Here we search for the pressure that gives In5Cl9 (R-3c) a lattice parameter c of 16.473 Å, to within 0.070 Å. The calculations are done with PBEsol, using VASP 6.6.1. Before we look for an answer, keep in mind that calculations can only be run at a fixed set of settings, namely 0, 1.5, 3 and 6 GPa.

Our first calculation is at 0 GPa, and the result is 17.400 Å.

The value so far is too high. We know that pressure usually shortens the lattice parameters, so the next setting should lie on the side this points to. We try 3 GPa, which gives 16.433 Å. That result lies within the tolerance, and we can stop here. The search took two runs.